Candidates from crystals that contain sulfur with a prescribed density of states near the Fermi level

We sought, among 11 crystals that contain sulfur, a crystal with a density of states near the Fermi level of 0.416 states/eV per atom, within 0.020 states/eV per atom. The density of states near the Fermi level was calculated for one candidate at a time with PBEsol in SIESTA. Each candidate's mean nearest-neighbour distance is already known from earlier calculations, and the values are tabulated as follows.

| candidate | mean nearest-neighbour distance (Å) |
|---|---|
| NaCrWS4 (P2/m) | 2.434 |
| HfAgS2 (R3m) | 2.592 |
| CdHgTeS (P4/mmm) | 2.850 |
| SbAsTe2S (Cm) | 2.713 |
| BiSbTe2S (Cm) | 2.858 |
| Rh3Sn2S2 (R-3m) | 2.450 |
| NaNiS2 (C2/c) | 2.354 |
| HfSnS4 (R-3m) | 2.634 |
| In6CS (P-6m2) | 2.509 |
| BaTi2SnS6 (P4/mmm) | 2.552 |
| HgS (rock salt) | 2.729 |

Earlier results for crystals that contain sulfur show that those with a larger mean nearest-neighbour distance mostly have a lower density of states near the Fermi level, and this trend was used to guide the choice of candidates.

1. Starting with CdHgTeS, the calculated density of states near the Fermi level is 0.273 states/eV per atom.
2. The value lies below the target. The next candidate, HgS, has a smaller mean nearest-neighbour distance of 2.729 Å and yields 0.422 states/eV per atom.

This crystal is therefore the one sought, and the search ends here.